Candidates: 15 crystals that contain nickel. Target density: 7.43 g/cm³, within 0.20 g/cm³. Method: PBE in VASP, one candidate at a time. For every candidate, the mean atomic mass is already known:

| candidate | structure | mean atomic mass (u) |
|---|---|---|
| CoNiSi4 | P4/nmm | 38 |
| Co3Ni2Ru | P-3m1 | 66 |
| La2InNiSb4 | P-4m2 | 117 |
| NiAs2O6 | P-31m | 34 |
| CoNi3Si8 | Pm-3m | 38 |
| In4Co3Ni3AgPd | Pm | 86 |
| NiIrSi | half-Heusler | 93 |
| NiPd2MoGe2 | P-4m2 | 85 |
| CoNi2SO6 | R3 | 30 |
| Al6NiRh2Ru3 | Immm | 61 |
| Ni3PdSi4 | Pm | 49 |
| KNiP3O9 | R3 | 24 |
| Fe2CoNiPt3Rh | Pm | 115 |
| Ni7Sn4 | P-6m2 | 81 |
| YCo4Ni | P-6m2 | 64 |

Earlier results cover crystals that contain nickel. In these, the density is mostly higher where the mean atomic mass is higher. The search uses this as a guide. The search starts with CoNi3Si8. The result is 4.83 g/cm³. This undershoots. The search turns to Co3Ni2Ru, whose mean atomic mass is higher at 66 u. The result is 9.48 g/cm³. A straight line through the last two results points to a mean atomic mass of roughly 54 u. Among those left, Ni3PdSi4 is nearest with 49 u. Its result is 6.33 g/cm³. Fitting a straight line to the last two points gives a mean atomic mass of about 55 u. Al6NiRh2Ru3, at 61 u, is the nearest match left. It yields 7.62 g/cm³. This crystal meets the target of 7.43 g/cm³. The search stops.